Finding the strain along [11-20] under uniaxial stress that gives Si2GeSn (P3m1) a wanted density

For Si2GeSn (P3m1) I look for the strain along [11-20] under uniaxial stress that brings the density to 4.193 g/cm³ within 0.007 g/cm³. The runs are PET-OMat-S calculations done in UPET 0.3.1. The available settings are limited to -3, -1.5, 0, +1.5 and +3 %. No other settings can be run.

I start at 0 % and obtain 4.139 g/cm³. Because stretching a crystal usually lowers its density, a value that is too low tells me which side to search. I choose -3 % and obtain 4.213 g/cm³. On a straight line through the last two runs the target lies at about -2.2 %, so I go to -1.5 %, the nearest setting on offer. It gives 4.176 g/cm³. The target of 4.193 g/cm³ lies between the results for -3 % and -1.5 %, which are neighbouring settings, but neither result is within the tolerance. The closest is -1.5 %, with 4.176 g/cm³. A straight line between the two results reaches the target at about -2.2 %.